**Search over pressure for a prescribed lattice parameter c of MgSiAs2 (I-42d)**

Using VASP 6.6.1 with PBEsol, we determined which pressure brings the lattice parameter c of MgSiAs2 (I-42d) to 10.57 Å, allowing a deviation of 0.01 Å. Runs are available at 0, 0.5, 1 and 2 GPa and at no other settings.

The first run, at 0 GPa, gives 10.62 Å. The current value is too high. As pressure usually shortens the lattice parameters, the appropriate next setting is 0.5 GPa, and this yields 10.57 Å. As this falls within the tolerance, the search stops, having taken two runs in total.